Searching crystals that contain niobium for a chosen density

The task is to pick from 11 crystals that contain niobium the one whose density is 6.6 g/cm³, to within 0.1 g/cm³. Each candidate in turn is calculated with PET-OMat-S, using UPET.

We already have the mean atomic mass for all candidates. The table lists it.

```
candidate	structure	mean atomic mass (u)
NbN	wurtzite	53
NbMnSb2	P-3m1	98
NbMoSi4	Cmmm	50
ZrTi2NbSi4	Cmmm	49
Nb8As3P5	Cm	70
Ta2Nb3V2C7	R3m	59
NbCo2	P6_3/mmc	70
TaNbWSi6	P2	70
NbW7C8	Fm-3m	92
Nb3Ge	Pm-3n	88
Nb3Ge	Cu3Au type	88
```

Among crystals that contain niobium, those with a higher mean atomic mass mostly have a higher density, according to earlier results. The search follows this.

The first candidate is Nb3Ge (Cu3Au type). Its density comes out as 8.4 g/cm³.

That is too high. So we take a crystal with a lower mean atomic mass: Nb8As3P5, at 70 u. It gives 6.9 g/cm³.

We need to come down, so we choose Ta2Nb3V2C7, whose mean atomic mass is lower, at 59 u. This gives 9.2 g/cm³.

The result for Ta2Nb3V2C7 went the wrong way. The mean atomic mass does not fully control the result. The search continues. Since the value is too high, the next candidate has a lower mean atomic mass. That is ZrTi2NbSi4, with 49 u. Its result is 5.1 g/cm³.

A straight line through the last two results puts the target at a mean atomic mass of about 53 u. The closest remaining candidate is NbN, at 53 u. It gives 6.6 g/cm³.

The target was 6.6 g/cm³, and this crystal meets it. We stop after five runs.